## A target bulk modulus among crystals that contain aluminium

The question is which of 10 crystals that contain aluminium reaches a bulk modulus of 211 GPa, with a tolerance of 3 GPa. PBEsol calculations in VASP 6.6.1 test one candidate at a time.

The table lists the volume per atom for each candidate, taken from earlier calculations.

```
candidate,structure,volume per atom (Å³)
CaAl2,cubic Laves,20.928
Al2Ga2SbAs3,P-4m2,24.346
TiAl,P-3m1,16.401
AlGaIn4N6,P3m1,13.940
Al2Mo,P4/mmm,18.727
Al3BSb2As2,Amm2,23.244
Sc2AlInN4,I4/mmm,10.913
Al3In2As4P,Imm2,24.338
AlInCu2S4,P-3m1,20.292
ScAlAg2,Heusler,17.253
```

For crystals that contain aluminium, earlier results show that the bulk modulus is mostly lower when the volume per atom is larger, so the next candidate is chosen with that in mind.

1. Calculated first, Al3BSb2As2 gives a bulk modulus of 67 GPa.
2. The value falls short, so the next candidate has a smaller volume per atom: Sc2AlInN4 (10.913 Å³), giving 209 GPa.

This crystal meets the target within the tolerance, which ends the search.